The substitution energy across point defects in crystals that contain tin: locating a target value

The target is a substitution energy of 1.6 eV ± 0.1 eV. Among 14 point defects in crystals that contain tin, candidates are calculated one by one using PBE (GPAW).

Previously calculated changes in volume per atom for all candidates are as follows.

```
candidate  crystal structure                      defect  change in volume (%)
Si3Sn2C5                P3m1   N-doped, cell of 30 atoms                -0.199
NaSn2As2                R-3m  Si-doped, cell of 35 atoms                -0.017
VCo2Sn               Heusler  Pb-doped, cell of 32 atoms                 0.685
BeSnAs2                  R3m  Al-doped, cell of 28 atoms                -1.740
Si3Sn                     R3  Ga-doped, cell of 24 atoms                -1.806
Si8GeSn                  R3m  Al-doped, cell of 40 atoms                -1.123
Si4Ge3Sn                  Cm  Sb-doped, cell of 32 atoms                 0.144
GeSn                    P3m1  Bi-doped, cell of 24 atoms                 3.147
Ge5Sn3                    R3  Al-doped, cell of 32 atoms                 0.817
Ge2Sn                  P-3m1  Bi-doped, cell of 24 atoms                 1.591
SiGe2Sn                 P3m1  In-doped, cell of 36 atoms                 1.340
Si4SnC5                  R3m   P-doped, cell of 30 atoms                 3.773
SnC                rock salt  Li-doped, cell of 32 atoms                -1.102
Ge7Sn                   Pmm2  As-doped, cell of 32 atoms                -0.393
```

The selection is guided by earlier results for point defects in crystals that contain tin: in these, change in volume per atom and substitution energy mostly increase together. Initial candidate: Bi-doped GeSn, with 0.2 eV. The last value lies below the target. Moving to a larger change in volume per atom, P-doped Si4SnC5 (3.773 %) is calculated, and 1.6 eV is obtained. This is the crystal that was sought, and the search ends.